**Which of the crystals of three elements has the wanted effective hole mass?**

Task: which of 11 crystals of three elements has an effective hole mass of 0.36 mₑ, within 0.03 mₑ? We calculate the effective hole mass with PBEsol in VASP 6.6.1, one candidate at a time. For each candidate, the band gap is known from earlier work. Here are the values.

```json
[
  {"candidate": "Zn5HgSe6", "structure": "Pm", "band gap (eV)": 0.586},
  {"candidate": "Ca2AsI", "structure": "R-3m", "band gap (eV)": 1.359},
  {"candidate": "Cd3TeSe2", "structure": "I-4m2", "band gap (eV)": 0.392},
  {"candidate": "Sr3PbS4", "structure": "Pm-3m", "band gap (eV)": 1.353},
  {"candidate": "Al6AsP5", "structure": "P-4m2", "band gap (eV)": 1.299},
  {"candidate": "CsZnSb", "structure": "P-6m2", "band gap (eV)": 0.440},
  {"candidate": "LaTlSe2", "structure": "R-3m", "band gap (eV)": 1.435},
  {"candidate": "BaLiSb", "structure": "P-6m2", "band gap (eV)": 0.583},
  {"candidate": "Li3GaN2", "structure": "I4_1/amd", "band gap (eV)": 1.720},
  {"candidate": "Zr3TiO8", "structure": "I-42m", "band gap (eV)": 3.384},
  {"candidate": "Al4AsP3", "structure": "I-42m", "band gap (eV)": 1.275}
]
```

This rule holds for crystals of three elements in earlier results: if the band gap is larger, the effective hole mass is mostly larger too. It guides the search.

1. The search begins with Zn5HgSe6, which gives 0.17 mₑ.
2. The result is too low. Next comes a crystal with a larger band gap. We take Al6AsP5 (1.299 eV) and get 0.34 mₑ.

So this crystal is the one we wanted. We stop.